Which pressure gives TiVSi4 (F222) the wanted mean nearest-neighbour distance

The task was to set the pressure so that TiVSi4 (F222) had a mean nearest-neighbour distance of 2.4816 Å, within 0.0010 Å. Calculations with PBE in GPAW answered it. The available settings were 0, 1.5, 3 and 6 GPa. No others could be used.

The search began at 0 GPa, which gave 2.5062 Å.
Pressure usually brings the atoms closer together. The value so far was too high, so this fixed the side to search. We ran 3 GPa and obtained 2.4934 Å.
The linear estimate from the last two runs was about 5.8 GPa. The nearest setting we could use was 6 GPa. There the value was 2.4815 Å.
That met the tolerance. The search was over after three runs.